# Locating a target volume per atom among crystals that contain indium

Using PET-OMat-S+D3(BJ) in UPET 0.3.1, candidates from 14 crystals that contain indium are calculated one after another to find a volume per atom of 27.08 Å³, within 0.70 Å³. Already known for all candidates, the mean atomic mass is listed below.

\begin{tabular}{lr}
\hline
candidate & mean atomic mass (u) \\
\hline
AlGa2InBi2As2 (Pm) & 106 \\
Ga2In2Sb3As (Pm) & 101 \\
InTe (R3m) & 121 \\
NbInO4 (I-4m2) & 45 \\
AlGaIn2As4 (Fmm2) & 78 \\
Y2ScInN4 (Cccm) & 49 \\
Sr6AlInN6 (P-6) & 54 \\
AlGa2In3N6 (P31m) & 50 \\
Y2InN3 (P-3m1) & 56 \\
Sc2Al3InN6 (P31m) & 31 \\
AlInBN3 (P2\_1) & 32 \\
Ga2In2TeSeS2 (P31m) & 80 \\
In4SeS3 (P3m1) & 79 \\
MgZnIn2Si2N6 (P1) & 38 \\
\hline
\end{tabular}

Earlier results for crystals that contain indium show that those with a higher mean atomic mass mostly have a larger volume per atom, and this guides the choice.

The first candidate is Ga2In2Sb3As, with a volume per atom of 30.27 Å³. Since the result is above the target, the next candidate has a lower mean atomic mass. The choice is Ga2In2TeSeS2 (80 u), which gives 26.75 Å³. This crystal is the one the search was looking for, found after two runs.